Which of 8 crystals that contain scandium has an effective electron mass of 0.99 mₑ, within 0.03 mₑ? We calculate the effective electron mass one candidate at a time with PBE in PySCF 2.15.1. Earlier calculations give the minimum direct gap of each candidate, listed below.

```
candidate         minimum direct gap (eV)
ScInN2 (Pmmn)                       1.832
ScBiO3 (P3m1)                       1.194
YSc2GaN4 (P4mm)                     0.492
YScO3 (P3m1)                        3.906
ScInO3 (P3m1)                       1.989
ScAl2GaN4 (P3m1)                    3.041
LuScO3 (P3m1)                       3.861
YSc2AlN4 (P4mm)                     0.425
```

In earlier results for crystals that contain scandium, the ones whose minimum direct gap is larger mostly have an effective electron mass that is larger, so the minimum direct gap is a useful guide here. First up is ScInO3, with an effective electron mass of 0.33 mₑ. That is too low, so a crystal with a larger minimum direct gap is next: YScO3, whose minimum direct gap is 3.906 eV. It gives 0.98 mₑ. This crystal meets the requirement, which finishes the search after two runs.